Which pressure gives CsLuTi2O6 (Amm2) the wanted band gap

The band gap of CsLuTi2O6 (Amm2) should come to 3.24 eV, within 0.01 eV. The question is which pressure achieves this, and mBJ calculations in VASP settle it. The atomic positions and cells come from an earlier relaxation with r2SCAN. Runs were possible at a fixed set of values, namely 0, 1.5, 3, 4.5 and 6 GPa.

We start at 0 GPa. The result is 3.30 eV. Starting at one end of the range gave a value above the target. The search can now only go in one direction. It continues with 1.5 GPa. The result there is 3.24 eV. This result is close enough to the target of 3.24 eV. The search is over after two runs.